Which of 12 crystals of two elements has a formation energy of -1.579 eV/atom, within 0.070 eV/atom? The formation energy is calculated with PBE in GPAW 26.7.0, one candidate at a time. Each candidate's mean nearest-neighbour distance, as found in earlier calculations, appears in the table below.

| candidate | mean nearest-neighbour distance (Å) |
|---|---|
| CuHg (CsCl type) | 2.802 |
| Ga4Ni (I4/mmm) | 2.461 |
| CdAu3 (Cu3Au type) | 2.977 |
| MnO2 (Fd-3m) | 1.929 |
| TiS (WC type) | 2.481 |
| Al3In (P6_3/mmc) | 2.887 |
| NiSi (Pnma) | 2.288 |
| Nb3Sn (Pm-3n) | 2.734 |
| Li3Al (I4/mmm) | 2.863 |
| SiGe5 (P3m1) | 2.460 |
| V2S5 (Cmmm) | 2.275 |
| GeO2 (P4_12_12) | 1.779 |

Earlier results for crystals of two elements show that those with a larger mean nearest-neighbour distance mostly have a higher formation energy. This guides the choice among the candidates. The calculation for Nb3Sn comes first and yields -0.180 eV/atom. Too high, so the search moves to a smaller mean nearest-neighbour distance. The choice is MnO2, with 1.929 Å, which gives -1.575 eV/atom. This is the crystal that was looked for, and the search stops here.